The question is this. At which pressure does the density of Zn6WO8 (Fm-3m) reach 7.763 g/cm³, within 0.020 g/cm³? We answer it with calculations using LDA in Quantum ESPRESSO. The available settings are limited to 0, 2, 4, 6 and 8 GPa. Other settings cannot be computed.

The search begins at 0 GPa, and this run gives 7.476 g/cm³.

Here the result is too low. Since pressure raises the density, we can tell where to look rather than guess. The next run uses 2 GPa, and it yields 7.579 g/cm³.

From the last two points, a straight line predicts the target at roughly 5.6 GPa. At 6 GPa, the nearest available setting, we get 7.774 g/cm³.

This meets the target of 7.763 g/cm³ within the tolerance. The search took three runs.